Using MACE 0.3.16 with MACE-MPA-0, we calculate the maximum zone-centre phonon frequency without LO shift of 12 crystals that contain sodium one at a time, until one reaches 241 cm⁻¹ within 20 cm⁻¹. Earlier calculations provide the mean nearest-neighbour distance of every candidate, which we collect here.

```
candidate           mean nearest-neighbour distance (Å)
NaGaSi (P4/nmm)                                  2.7421
KNa2LiO2 (I4mm)                                  2.1475
NaSr2ClO6 (Fm-3m)                                1.9555
NaAg7O4 (R-3m)                                   2.0987
Na3Cu5O4 (Cm)                                    1.9726
NaNdTa2O6 (Fm-3m)                                2.1738
NaMn2InTe4 (I-42m)                               2.8128
Na2LiSbO4 (P-6m2)                                2.0864
NaLaSn2O6 (Pmm2)                                 2.1568
Na2CrInO4 (C2/m)                                 2.1747
Na6CdSn2 (C2/m)                                  3.0731
NaAgIBr (R3m)                                    2.9843
```

The choice is guided by what earlier results show for crystals that contain sodium. Within this group, a larger mean nearest-neighbour distance mostly comes with a lower maximum zone-centre phonon frequency without LO shift. The first candidate is NaLaSn2O6, and its maximum zone-centre phonon frequency without LO shift comes out as 725 cm⁻¹. That lies above the target, so we look for a larger mean nearest-neighbour distance. The choice is NaAgIBr, whose mean nearest-neighbour distance is 2.9843 Å, and the result is 134 cm⁻¹. From a linear estimate based on the last two runs, the target should lie at a mean nearest-neighbour distance near 2.8345 Å. The closest candidate left is NaMn2InTe4, with 2.8128 Å. Its result is 171 cm⁻¹. This is too low, so we turn to a crystal with a smaller mean nearest-neighbour distance: NaGaSi, whose mean nearest-neighbour distance is 2.7421 Å. It gives 250 cm⁻¹. Since this falls within the tolerance, this crystal is the answer, found after four runs.